The aim here is to find the biaxial strain in the (110) plane at which the volume per atom of Ti2C (Fd-3m) reaches 13.192 Å³, to within 0.030 Å³. This was done with calculations using PBEsol in VASP 6.6.1. For this part of the report, the only settings that could be modelled were -1.6, -0.8, 0, +0.8 and +1.6 %.

Starting at +1.6 % gives a value of 13.330 Å³. It is known that stretching a crystal usually gives it more volume. As the result up to this point was too high, this pointed towards +0.8 %, which gave 13.174 Å³. This lies close enough to the target of 13.192 Å³, and the search was therefore stopped after two runs.